Search among single layers for a chosen electron affinity

Among 9 single layers, which has an electron affinity of 4.95 eV, within 0.10 eV? To find out, we calculated the electron affinity of one candidate at a time with PBEsol in Quantum ESPRESSO.

The following table lists the band gap of each candidate, taken from earlier calculations.

```json
[
  {"candidate": "LiClO4", "band gap (eV)": 6.06},
  {"candidate": "MgI2", "band gap (eV)": 3.61},
  {"candidate": "VReTe4", "band gap (eV)": 0.72},
  {"candidate": "Ba3SO6", "band gap (eV)": 3.08},
  {"candidate": "BiSb3Se6", "band gap (eV)": 0.54},
  {"candidate": "HgSbSe3", "band gap (eV)": 0.55},
  {"candidate": "MgTiO3", "band gap (eV)": 3.54},
  {"candidate": "Ta2MoS6", "band gap (eV)": 0.21},
  {"candidate": "Zr3Cl4F2", "band gap (eV)": 1.13}
]
```

The choice is guided by earlier results for single layers: those with a larger band gap mostly have a smaller electron affinity. Starting with MgI2, we obtain an electron affinity of 2.77 eV. The result falls short of the target, which points to a crystal with a smaller band gap. For Zr3Cl4F2, with 1.13 eV, the value is 2.93 eV. Since the result is too low, we moved to a smaller band gap and calculated BiSb3Se6 (0.54 eV), obtaining 4.97 eV. This crystal satisfies the target of 4.95 eV, which ends the search.